Choosing the strain along [11-20] under uniaxial stress for a desired volume per atom in In3NiPd (P3m1)

Using MACE-MPA-0 as run in MACE, calculations are performed for In3NiPd (P3m1) at several values of the strain along [11-20] under uniaxial stress until its volume per atom lies within 0.01 Å³ of 19.40 Å³. Only the settings -0.75, 0, +0.75 and +1.5 % are available for the runs.

The first calculation, at 0 %, gives 19.46 Å³.

So far the value is too high. Since stretching a crystal usually gives it more volume, the next setting should lie on the side that corrects this, and -0.75 % was chosen. It gave 19.40 Å³. This is close enough to the target to end the search, which took two runs in total.